Using MACE-MPA-0 in MACE, we calculate the formation energy of 14 crystals that contain sodium one by one until a value of -0.398 eV/atom, within 0.090 eV/atom, turns up. Earlier calculations give the following values of mean nearest-neighbour distance for the candidates:

<table>
<tr><th>candidate</th><th>structure</th><th>mean nearest-neighbour distance (Å)</th></tr>
<tr><td>Na2NbSbO6</td><td>P4/mmm</td><td>2.152</td></tr>
<tr><td>Na2CdGeO4</td><td>Pmm2</td><td>2.127</td></tr>
<tr><td>Na3Al2AgB2S8</td><td>C2</td><td>2.177</td></tr>
<tr><td>NaLiAl2Se4</td><td>C222_1</td><td>2.472</td></tr>
<tr><td>Na2TaNbO6</td><td>P4/m</td><td>2.109</td></tr>
<tr><td>NaTi2BiO6</td><td>R3</td><td>1.978</td></tr>
<tr><td>Na2CeYSe4</td><td>C2/m</td><td>2.948</td></tr>
<tr><td>Na4Mg4SbP3</td><td>Cm</td><td>2.659</td></tr>
<tr><td>NaLaGe2O6</td><td>I-42m</td><td>2.035</td></tr>
<tr><td>NaBiO2</td><td>P6_3/mmc</td><td>2.216</td></tr>
<tr><td>Na2Mn2BiAs</td><td>P4mm</td><td>2.799</td></tr>
<tr><td>Na2LiNbO4</td><td>P-6m2</td><td>2.053</td></tr>
<tr><td>Na2SeO</td><td>P4/mmm</td><td>2.559</td></tr>
<tr><td>NaScNb2O6</td><td>P4/mmm</td><td>2.153</td></tr>
</table>

The choice is guided by earlier results for crystals that contain sodium, where a larger mean nearest-neighbour distance mostly went along with a higher formation energy.

The calculation for Na3Al2AgB2S8, our first candidate, gives a formation energy of -0.833 eV/atom. The result is below the target, which points to a crystal with a larger mean nearest-neighbour distance. For NaBiO2, with a mean nearest-neighbour distance of 2.216 Å, the value obtained is -1.290 eV/atom. With NaBiO2, the value moved the wrong way despite the guide, which shows that the mean nearest-neighbour distance does not decide everything. We carry on. Because the result is too low, Na2SeO is calculated next. Its mean nearest-neighbour distance of 2.559 Å is larger, and it yields -0.893 eV/atom. Because the result is too low, Na2Mn2BiAs is calculated next. Its mean nearest-neighbour distance of 2.799 Å is larger, and it yields -0.152 eV/atom. The linear estimate from the last two results points to a mean nearest-neighbour distance near 2.719 Å. The nearest remaining crystal is Na4Mg4SbP3 (2.659 Å), which gives -0.412 eV/atom. That matches the target within the tolerance. This crystal is the one we were looking for.